Volume per atom of PbAs2S4 (Pnma) as a function of pressure

Goal: find the pressure at which the volume per atom of PbAs2S4 (Pnma) reaches 21.511 Å³, within 0.200 Å³. Calculations with PET-MAD-S 1.6 in UPET are used to answer this. We can run at 0, 1.5, 3 and 6 GPa, with nothing in between.

Starting point 0 GPa yields 23.860 Å³. Current result is too high, and pressure lowers the volume per atom. That points to 3 GPa, which comes out at 21.377 Å³.

This meets the tolerance. Search finished. By interpolation, the setting for exactly 21.511 Å³ is about 2.84 GPa.